# Tuning the mean nearest-neighbour distance of Y (hcp) by biaxial strain in the (11-20) plane

Which biaxial strain in the (11-20) plane gives Y (hcp) a mean nearest-neighbour distance of 3.582 Å? The tolerance is 0.004 Å. Runs with MEAM in LAMMPS settle this. The permitted settings are -1.5, -0.75, 0, +0.75 and +1.5 %. Runs at other settings are not possible.

Starting at -1.5 % gives a value of 3.517 Å.
The value so far is too low. It is known that stretching a crystal usually moves its atoms apart. The next setting is chosen on the side this points to. That setting is 0 %. It gives 3.568 Å.
The last two runs define a straight line. It meets the target at about +0.41 %. At +0.75 %, the nearest setting, the value is 3.583 Å.
The result matches the target of 3.582 Å within the tolerance. The search stops after three runs.

The runs are summarized below. The rows follow the sequence of calculations.

```
strain (%)  mean nearest-neighbour distance (Å)
-1.5                                      3.517
0                                         3.568
0.75                                      3.583
```